## Tuning the film height of MoS2 (single layer) by biaxial strain in its plane

We want to find the biaxial strain in its plane at which MoS2 (single layer) has a film height of 3.112 Å, within 0.005 Å. The runs are done with PET-OMat-S, using UPET. The calculations are limited to a fixed set of settings, namely -2.4, -1.2, 0, +1.2 and +2.4 %, and no values in between are available.

A first run at 0 % yields 3.122 Å. That is too high, and from one run we cannot tell which way to go. So we try +2.4 % as well, which gives 3.073 Å. Since the results at 0 % and +2.4 % bracket the target, the next run is at +1.2 %, in between. We obtain 3.097 Å. Here the search ends without a match. The settings 0 % and +1.2 % are neighbours, and the target of 3.112 Å falls between their results, but neither result lies within the tolerance. The closer of the two is 0 %, at 3.122 Å. A straight line between the two results would reach the target at about +0.5 %.